Which pressure gives AlP (wurtzite) a volume per atom of 20.20 Å³, within 0.09 Å³? Runs with PBEsol in Quantum ESPRESSO 7.5 settle the question. Calculations are available only at the following settings: 0, 2, 4 and 8 GPa.

The run at 2 GPa comes first and gives 19.98 Å³.

Because pressure lowers the volume per atom and the value so far is too low, 0 GPa is the setting to try next. It gives 20.43 Å³.

Neither 0 GPa nor 2 GPa gives a result within the tolerance, although the target of 20.20 Å³ lies between their results and no setting exists between them. The closer of the two is 2 GPa, with 19.98 Å³. Linear interpolation puts the target near 1.0 GPa.